For PdPt5SiGe2 (Amm2), which pressure gives a density of 15.565 g/cm³? A result within 0.030 g/cm³ counts. We find out with r2SCAN in VASP 6.6.1. Keep the available settings in mind. They are 0, 3, 6 and 9 GPa, and nothing in between.

First run: at 0 GPa, we get 15.353 g/cm³. With the value too low, we look to what we know: pressure raises the density. This points to 6 GPa, which gives 15.777 g/cm³. From the last two runs, a linear estimate puts the target at about 3.0 GPa. We take 3 GPa, the closest available. It gives 15.573 g/cm³. Good, that is within the tolerance. No more runs are needed.